Using VASP with PBEsol, runs at several values of the biaxial strain in the (0001) plane are made until the in-plane stress of Pt2Si (P-62m) is within 0.5 GPa of −5.9 GPa. Runs are available only at the following settings: -2.4, -1.2, +1.2 and +2.4 %.

The first calculation is done at +1.2 % and comes out at 2.1 GPa. At this point the value is too high. We know that more stretching needs more tensile stress. Following that, the next choice is −1.2 %, and the result is −2.3 GPa.

A linear estimate based on the last two runs suggests −3.2 %. Since −2.4 % is the nearest setting available, that is where the next run goes. It gives −5.6 GPa. The result lies within the tolerance, and the search is finished.

The table below lists all of these runs in the order in which they were made.

```json
[
  {"strain (%)": 1.2, "in-plane stress (GPa)": 2.1},
  {"strain (%)": -1.2, "in-plane stress (GPa)": -2.3},
  {"strain (%)": -2.4, "in-plane stress (GPa)": -5.6}
]
```